## Which share of As replaced by P gives the target lattice parameter a for Ga2SbAs (P3m1)

Using VASP with PBE, I looked for the share of As replaced by P at which the lattice parameter a of Ga2SbAs (P3m1) came to 4.1619 Å, allowing a deviation of 0.0040 Å. Runs were possible at 0, 33.3, 66.7 and 100 % and at no other settings.

Starting at 0 %, I got 4.2211 Å. The result from the first run, made at an end setting, was too high. Because no setting existed past that end, the search could only continue in one direction, and 66.7 % gave 4.1611 Å. With that run inside the tolerance, the search was complete after two runs. Interpolating between the runs, exactly 4.1619 Å would have been reached at about 65.8 %.